Which of the crystals of space group Pm-3m has the wanted density

We searched 12 crystals of space group Pm-3m for one with a density of 3.378 g/cm³, within 0.300 g/cm³, computing the density of each candidate in turn with PBE in the unnamed code.

We already had the mean atomic mass of each candidate, listed here.

| candidate | mean atomic mass (u) |
|---|---|
| Na3OF | 20.79 |
| Zr2Si3 | 53.34 |
| Pb4TeSe3 | 149.16 |
| Rb | 85.47 |
| Cu3P2 | 50.52 |
| Ga4AsN3 | 49.48 |
| BaY3Si | 86.43 |
| Hg2H3 | 80.84 |
| Rh3Mo4 | 98.93 |
| Al4B3P | 21.42 |
| YTl3Pb | 181.85 |
| Sn4Se3S | 92.98 |

Earlier results for crystals of space group Pm-3m show that those with a higher mean atomic mass mostly have a higher density, which guides the choice among these candidates.

The first candidate is Na3OF, whose density comes out as 2.017 g/cm³. Since the result is too low, we chose Ga4AsN3, whose mean atomic mass is higher at 49.48 u, and obtained 6.542 g/cm³. The last two results, taken on a straight line, call for a mean atomic mass near 29.42 u, and the best match remaining, Al4B3P with 21.42 u, gives 2.738 g/cm³. Taken together, the results so far and the rule guiding the search place the wanted crystal at a mean atomic mass between 21.42 u and 49.48 u, but none of the remaining untried candidates falls in that range. The closest result was that of Al4B3P, at 2.738 g/cm³, so the search ends here after three runs without a match.